For Zn3P2 (P4_2/nmc), we search for the strain along [100] under uniaxial stress that brings the volume per atom to 19.02 Å³ within 0.01 Å³. Each run is a SevenNet-l3i5 calculation in SevenNet. For this question the available settings are -0.8, 0, +0.8 and +1.6 %. Intermediate values cannot be run.

A first run at 0 % yields 18.89 Å³.
The result so far is too low, and stretching a crystal usually gives it more volume. On that basis the search continues with +1.6 %, which returns 19.02 Å³.
The result lies within the tolerance, which completes the search after two runs.